Which of 11 crystals of space group Cm that contain nitrogen has a bulk modulus of 124 GPa, within 8 GPa? Candidates are calculated one at a time with MACE-MPA-0 using MACE.

The following values of the formation energy were calculated earlier. There is one per candidate.

```
candidate     formation energy (eV/atom)
Ga3BAs3N                         −0.0641
ScGa3In2N6                       −0.4812
Zr2HfSi2GeN8                     −0.9229
Al3Ga2AsN6                       −0.6874
Al6SbN5                          −1.0346
Ti2TaN3                          −1.3421
Y3Sc2AlN6                        −1.5954
Zr3Ti3MoN7                       −1.5122
Zr3Hf3N4O6                       −2.7895
Hf2Ti2NbN5                       −1.6289
TiTa5N3                          −0.9902
```

The choice of candidate relies on earlier results for crystals of space group Cm that contain nitrogen. In those results, the bulk modulus is mostly lower where the formation energy is higher.

For Zr3Ti3MoN7, the first candidate, the bulk modulus is 250 GPa. This is too high. So a crystal with a higher formation energy is next: ScGa3In2N6, with −0.4812 eV/atom. It gives 122 GPa. This crystal is the one that was searched for.